## Searching crystals of space group P6/mmm for a given density of states near the Fermi level

There are 15 candidates, all crystals of space group P6/mmm. The goal is a density of states near the Fermi level of 0.466 states/eV per atom, with a tolerance of 0.020 states/eV per atom. Calculations use LDA in GPAW 26.7.0, one crystal at a time.

Earlier calculations supply the mean nearest-neighbour distance for each candidate. The table below gives them.

| candidate | mean nearest-neighbour distance (Å) |
|---|---|
| ZrB2 | 2.040 |
| WB2 | 1.945 |
| ScNbB4 | 1.990 |
| BaSi2 | 2.706 |
| LaIr3Si2 | 2.560 |
| SrAl2 | 2.884 |
| InCu2 | 2.536 |
| LaZn5 | 2.646 |
| HfB2 | 2.021 |
| SrZn5 | 2.652 |
| MgB2 | 1.988 |
| RhPb | 2.748 |
| LiCu2 | 2.385 |
| SrGa2 | 2.768 |
| TiB2 | 1.934 |

Among crystals of space group P6/mmm, a larger mean nearest-neighbour distance mostly goes with a higher density of states near the Fermi level. Earlier results show this. The choice of candidate follows it. The opening candidate, InCu2, yields 0.208 states/eV per atom. Too low. SrGa2, with a larger mean nearest-neighbour distance of 2.768 Å, comes next. It yields 0.461 states/eV per atom. This is the crystal sought. The search ends after two runs.